This report tracks a search for the biaxial strain in the (001) plane that brings the mean nearest-neighbour distance of ZnCdTeSe (Pmm2) to 2.5847 Å within 0.0010 Å, using PBEsol in Quantum ESPRESSO 7.5. At present, runs can be done only at 0, +1, +2 and +3 %.

The first run, at 0 %, gives 2.5622 Å. It is known that stretching a crystal usually moves its atoms apart. With the value too low, the next setting is +2 %, and it gives 2.5771 Å. The last two runs, joined by a straight line, point to about +3.0 %. The nearest setting available is +3 %, which gives 2.5847 Å. This is within tolerance of the target, so the search ends.